### Share of Nb replaced by Ti and the volume per atom of ZrNbN2 (P4/mmm)

For ZrNbN2 (P4/mmm), the question is which share of Nb replaced by Ti gives a volume per atom of 11.54 Å³ within 0.03 Å³. Each run is a SevenNet-0 calculation in SevenNet 0.13.0. Calculations are available only at 0, 33.3, 66.7 and 100 %.

At 100 %, the starting point, the result is 11.10 Å³. Because the first run, at the end of the range, gave too low a value, all remaining candidates lie on one side. The next is 66.7 %, with a result of 11.33 Å³. A linear estimate through the last two points gives about 36 %, so the next run is at 33.3 %. It yields 11.53 Å³. The result meets the target of 11.54 Å³ within the tolerance. The search is complete.

In the following table, the runs are listed in the order in which they were carried out.

\begin{tabular}{lr}
\hline
share replaced (\%) & volume per atom (Å³) \\
\hline
100 & 11.10 \\
66.7 & 11.33 \\
33.3 & 11.53 \\
\hline
\end{tabular}